## Pressure required for a given minimum direct gap of SiGeO4 (P-3m1)

For SiGeO4 (P-3m1), the pressure was sought at which the minimum direct gap equals 3.819 eV to within 0.020 eV, using GPAW 26.7.0 with PBE. Runs can be carried out at 0, 2, 4 and 6 GPa and at no other settings.

The first setting tested was 0 GPa, giving 3.652 eV.

The first run was made at the extreme end of the available settings, and its result was too low. Only settings on one side therefore remain, and 2 GPa was taken next. It gave 3.824 eV.

The target of 3.819 eV is thereby met within the tolerance, and the search was stopped.

If exactly 3.819 eV is required, interpolation between the runs gives a setting of about 1.94 GPa.